The question here is which biaxial strain in the (001) plane brings the volume per atom of Cu3Ag3Sn2 (Pmm2) to 17.00 Å³, within 0.01 Å³. I ran PET-OMat-S in UPET 0.3.1 to find it. The available runs cover -3, -2, -1 and 0 % and nothing in between.

At 0 % the result is 17.10 Å³.

With the value too high, I used what is known from physics: stretching a crystal usually gives it more volume. That pointed me to -1 %, and the run gave 17.03 Å³.

Since the last step fell short, I continue to -3 % and get 16.94 Å³.

From a straight line through the last two runs I expect the target near -1.7 %, so I go to -2 %, the closest available. The result is 17.00 Å³.

That is within the tolerance, so I ended the search here after four runs.

All runs described above are listed below in the order I made them.

| strain (%) | volume per atom (Å³) |
|---|---|
| 0 | 17.10 |
| -1 | 17.03 |
| -3 | 16.94 |
| -2 | 17.00 |